### Adjusting share of C replaced by B to reach a chosen lattice parameter b in VWC2 (Pmm2)

Goal: a lattice parameter b of 2.8583 Å (tolerance 0.0010 Å) for VWC2 (Pmm2), by adjusting the share of C replaced by B. Method: MACE-MPA-0 in MACE. Only the settings 0, 6.25, 12.5 and 25 % are open to me for calculations.

Starting point: 0 %, result 2.8531 Å. Because the first result was too low at the extreme setting, only one side of the range is left to search. I took 12.5 % next and obtained 2.8645 Å. A straight line through the last two runs reaches the target at about 5.7 %. The nearest available setting is 6.25 %, which gave 2.8583 Å. The result lies within the tolerance of the target, so no further runs are needed.